Locating the share of C replaced by Ge at which SiC (zinc blende) attains a given volume per atom

Calculations with PET-OMAD-S in UPET 0.3.1 are used to locate the share of C replaced by Ge at which the volume per atom of SiC (zinc blende) reaches 13.5 Å³ to within 0.5 Å³. Runs are limited to 0, 25, 50, 75 and 100 %, and no intermediate settings are available.

We begin at 100 %, which gives 21.2 Å³.

A value that is too high at the outermost setting leaves only one direction for the search. The next run therefore used 50 %, and the value obtained was 15.0 Å³.

The direction was correct, but the step was not large enough, so a run at 25 % follows. It yields 12.6 Å³.

Between the neighbouring settings 25 % and 50 % the result passes the target of 13.5 Å³, but neither of them falls within the tolerance. Of the two, 25 % comes closest, with 12.6 Å³. Interpolating linearly, the target would be reached at about 34 %.